### Step by step: matching a target bulk modulus among crystals of space group I-42m that contain oxygen

Which of these 13 crystals of space group I-42m that contain oxygen has a bulk modulus of 115.3 GPa, to within 5.0 GPa? To find out, we calculate the bulk modulus for one candidate at a time, using MACE-MPA-0 in MACE.

The following table gives one value per candidate: its formation energy, as found in earlier calculations.

| candidate | formation energy (eV/atom) |
|---|---|
| Be3CdO4 | -2.229 |
| TaNb3Ga4O16 | -2.426 |
| Be3HgO4 | -1.989 |
| Ba6SiGeO10 | -2.805 |
| Zn2AgBO4 | -1.573 |
| Ta3NbGa4O16 | -2.526 |
| Cu2GeO4 | -1.076 |
| Zr2GeSnO8 | -2.610 |
| Zn3CdO4 | -1.449 |
| Zr2HfSiO8 | -3.393 |
| Pd4Se3O | -0.326 |
| MgBe3O4 | -2.763 |
| Pd4SeO3 | -0.413 |

When we choose among the candidates, a pattern from earlier results helps. In crystals of space group I-42m that contain oxygen, those with a higher formation energy mostly have a lower bulk modulus. To begin, we calculate Zr2GeSnO8 and obtain a bulk modulus of 205.2 GPa. To bring the value down, a crystal with a higher formation energy is needed. Cu2GeO4, with a formation energy of -1.076 eV/atom, gives 85.7 GPa. A linear estimate from the last two results suggests a formation energy of about -1.456 eV/atom. Among the crystals still left, Zn3CdO4 is nearest, at -1.449 eV/atom. Its result is 116.8 GPa. This matches the target of 115.3 GPa, so this crystal is the one we were looking for. The search took three runs.